# A crystal with the wanted band gap among crystals of space group I-4

Goal: among 9 crystals of space group I-4, find one with a band gap of 1.164 eV (tolerance 0.200 eV). Each candidate is calculated separately in VASP at the MS2 level. All calculations start from structures relaxed with PBE. Candidates with their known mean atomic mass:

```
candidate   mean atomic mass (u)
ZnHgSiTe4                 114.92
SrHfTiPbO6                 61.72
Hf2SiGeO8                  48.81
BaCuSnTe4                 118.57
ZnHgSiS4                   60.33
BaCoSnTe4                 117.91
ZnHgSiSe4                  87.13
ZrWS4                      67.22
ZrHfGe2O8                  45.25
```

Among crystals of space group I-4, a higher mean atomic mass mostly goes with a smaller band gap, according to earlier results. The choice follows this.

Beginning with Hf2SiGeO8 gives 4.704 eV. To bring the value down, ZnHgSiTe4 is chosen (mean atomic mass 114.92 u, higher). Result: 1.303 eV. Close enough to 1.164 eV, so this crystal is the answer. Stopped after two runs.